# Finding the biaxial strain in the (001) plane that gives ZrVSe4 (Pc) a chosen density

The task: find the biaxial strain in the (001) plane at which ZrVSe4 (Pc) has a density of 5.93 g/cm³, within 0.01 g/cm³. We calculate with SevenNet-0 in SevenNet. Here the calculation accepts only a few settings, namely -3.6, -2.4, -1.2 and 0 %.

Our first setting is −3.6 %. It gives 5.99 g/cm³. The value so far is too high. Since stretching a crystal usually lowers its density, we move to −2.4 %, which gives 5.93 g/cm³. This is within the tolerance, so the search stops here.